We want to find the biaxial strain in the (0001) plane at which GaInSeS (P3m1) has a volume per atom of 24.904 Å³, to within 0.050 Å³. The calculations use LDA in GPAW. Calculations can be done at 0, +1.2, +2.4 and +3.6 % and at no other settings.

The first run, at 0 %, gives 23.933 Å³. We are too low at the moment. Recall that stretching a crystal usually gives it more volume. Following that, we try +1.2 % next, which gives 24.285 Å³. A linear estimate from the last two points puts the target near +3.3 %, so we run at +3.6 %, the closest setting, and get 24.923 Å³. That is within the tolerance, so the search ends here after three runs.